# Search over strain along [0001] under uniaxial stress for a chosen transverse strain of Al3AsP2 (P3m1)

The question here is which strain along [0001] under uniaxial stress brings the transverse strain of Al3AsP2 (P3m1) to 0.11 %, within 0.02 %. I ran TPSS in VASP to find it. The available runs cover -1, -0.5, +0.5 and +1 % and nothing in between.

I start at +1 % and get -0.19 %.

With the value too low, I used what is known from physics: a crystal that is stretched in one direction usually shrinks across it. That pointed me to -0.5 %, and the run gave 0.10 %. That is within the tolerance, so I ended the search here after two runs.